Sought is a crystal among 13 crystals that contain scandium whose refractive index is 1.908 (within 0.020). Candidates are calculated one after the other with PBE, using VASP. From earlier calculations, the following values of minimum direct gap are available for the candidates:

| candidate | structure | minimum direct gap (eV) |
|---|---|---|
| RbScF4 | P4/mbm | 6.05 |
| Ba2ScTaO6 | Pmm2 | 1.60 |
| CuScO2 | P3m1 | 1.37 |
| ScAl5N6 | R32 | 2.78 |
| YScGaN3 | P3m1 | 1.83 |
| Ca2ScTaO6 | Pmm2 | 3.06 |
| ScAlMgO4 | R3m | 4.26 |
| LiScO2 | P-6m2 | 3.06 |
| Sc2TiSiO7 | Cm | 4.06 |
| Mg2ScTaO6 | Pmm2 | 2.83 |
| Sr2ScTaO6 | Pmm2 | 1.71 |
| LaY2ScO6 | R3 | 4.40 |
| ScAl2InN4 | P3m1 | 1.60 |

Among crystals that contain scandium, a larger minimum direct gap has mostly been found together with a lower refractive index in earlier results. The choice of the next candidate was guided by this.

For ScAl5N6, the first candidate, a refractive index of 2.297 is calculated.

With the result above the target, ScAlMgO4 is calculated next, as its minimum direct gap of 4.26 eV is larger. This yields 1.913.

Since the result lies within the tolerance of the target, the search among the crystals is ended here, after two runs.